Calculations with PBE+D3(BJ) in VASP 6.6.1 are carried out on 14 crystals that contain hafnium, one at a time, to find one with a volume per atom of 21.72 Å³, within 0.30 Å³. The mean atomic mass is already known for each candidate and is listed in the following table.

\begin{tabular}{lrr}
\hline
candidate & structure & mean atomic mass (u) \\
\hline
ZrHfTe2Se2 & Pm & 113.81 \\
ZrHf2TiS8 & P2/m & 62.71 \\
HfVSe4 & P-3m1 & 90.89 \\
HfPt3S8 & C2/m & 85.02 \\
HfTaPtSe6 & Cm & 114.26 \\
HfWSe4 & P-6m2 & 113.04 \\
HfSeS & R3m & 96.51 \\
HfVS4 & P2/c & 59.61 \\
HfSn2Se6 & C2/m & 98.86 \\
Zr2HfSeS5 & P3m1 & 66.69 \\
ZrHfTiSe6 & Cm & 87.93 \\
HfW2MoS8 & P-6m2 & 74.88 \\
ZrHf4Se10 & C2/m & 106.33 \\
Zr2HfSe6 & P-31m & 92.75 \\
\hline
\end{tabular}

For crystals that contain hafnium, previous results indicate that the volume per atom is mostly larger where the mean atomic mass is higher. The next candidate is chosen on this basis.

For HfPt3S8, the first crystal considered, the calculation gives 19.26 Å³. Since the result falls short of the target, the next candidate should have a higher mean atomic mass. HfSn2Se6, at 98.86 u, is selected and yields 25.38 Å³. The straight line through the two latest results reaches the target at a mean atomic mass near 90.58 u. HfVSe4, whose mean atomic mass of 90.89 u is the closest among those left, gives 21.52 Å³. With this result the search is complete after three runs. The crystal matches 21.72 Å³ within the tolerance.